### Using the pressure to reach a given basal-plane lattice thermal conductivity at 300 K for Mg2ZnCdO4 (R-3m)

Using VASP with PBEsol, we search for the pressure at which the basal-plane lattice thermal conductivity at 300 K of Mg2ZnCdO4 (R-3m) equals 15.4 W/(m K) within 0.4 W/(m K). The set of available settings is limited to 0, 5, 10 and 15 GPa.

The first calculation is made at 0 GPa and gives 8.1 W/(m K). At the extreme setting the value is too low. With no setting further out to try, the search has to continue on the opposite side, and 5 GPa is the next candidate. Its result is 10.4 W/(m K). From a straight line through the two most recent points, the target lies near 15.9 GPa. At 15 GPa, the nearest available setting, the result is 15.2 W/(m K). This result is close enough to the target, so no further runs are needed.